## Screening of crystals of four elements by mean nearest-neighbour distance

Among 11 crystals of four elements, the one with a mean nearest-neighbour distance of 2.780 Å, within 0.030 Å, is sought. The mean nearest-neighbour distance is calculated with PBEsol in Quantum ESPRESSO 7.5 for one candidate at a time.

The candidates are listed below together with their mean atomic mass, which is known beforehand.

| candidate | mean atomic mass (u) |
|---|---|
| La6ZnInC2 (P4/mmm) | 103.77 |
| Ge2BiSb3Te8 (C222) | 124.31 |
| MgPbTeSe (R3m) | 109.52 |
| NbVCN (R3m) | 42.47 |
| Mg2SiSnN4 (P2_1) | 31.43 |
| CdHgTeS (P4/mmm) | 118.16 |
| Hf2NbWC4 (C2/m) | 85.22 |
| Ti2Ta2NbC5 (R3m) | 61.06 |
| BaHf2SnO6 (Pmm2) | 70.90 |
| NaTi2BiO6 (Fm-3m) | 42.37 |
| NaSbTeSe (R3m) | 87.83 |

Earlier results for crystals of four elements show that those with a higher mean atomic mass mostly have a larger mean nearest-neighbour distance. This is used to guide the choice of candidates.

The calculation of CdHgTeS is carried out first and gives 2.859 Å.

The last result exceeds the target. A candidate with a lower mean atomic mass is therefore calculated: MgPbTeSe (109.52 u), which yields 2.908 Å.

The calculation of MgPbTeSe does not follow the rule of thumb, as the result moved away from the target. Other factors besides the mean atomic mass are thus involved, and the search continues. A lower mean atomic mass is sought in the next candidate because the last result lies above the target. This leads to La6ZnInC2, with 103.77 u, which gives 2.779 Å.

The search ends here, since this crystal reaches the target of 2.780 Å within the tolerance after three runs.